This section determines the thickness of a film with (10-10) faces at which InAs (wurtzite) attains a minimum direct gap of 0.338 eV, with a tolerance of 0.050 eV. All runs use PBE in VASP 6.6.1. Calculations can be run only at the settings 3.8, 7.5, 11.3 and 15.1 Å.

A first calculation at 11.3 Å gives 0.528 eV.
This is too high. One run does not show which way to go, so a second run follows at 7.5 Å. It gives 0.789 eV.
This moved the result further from the target. The opposite side is tried next, at 15.1 Å, with a result of 0.346 eV.
This value is close enough to the target of 0.338 eV. No further run is needed.